This search looks for the strain along [001] under uniaxial stress that brings the maximum zone-centre phonon frequency without LO shift of SrCaO4 (I422) to 866 cm⁻¹. A deviation of up to 1 cm⁻¹ is accepted. All runs use PBEsol in Quantum ESPRESSO 7.5. Runs were possible only at the settings -1.5, 0, +1.5 and +3 %.

A first calculation at 0 % returns 875 cm⁻¹. The value exceeds the target. A second run at +1.5 % is needed to find the direction. It yields 870 cm⁻¹. Fitting a straight line to the last two runs points to about +2.7 %. We take +3 % as the nearest option. The result is 865 cm⁻¹. The result falls within the tolerance. In total, the search took three runs.